# Step by step: setting the volume per atom of Nb2O5 (C2/m) with the biaxial strain in the (100) plane

For Nb2O5 (C2/m), we want to find the biaxial strain in the (100) plane at which the volume per atom comes to 14.16 Å³, within 0.02 Å³. We answer this with calculations using HSE06 in the unnamed plane-wave code. Before we look for an answer, keep in mind that calculations can only be run at a fixed set of settings, namely -1.5, -0.75, 0, +0.75 and +1.5 %.

The search starts at 0 %, where the result is 13.90 Å³.

At this point the result is too low. Here a basic fact helps us: stretching a crystal usually gives it more volume. Following it, we choose +1.5 % for the next run and obtain 14.16 Å³. We have reached 14.16 Å³ within the tolerance, and the search ends here.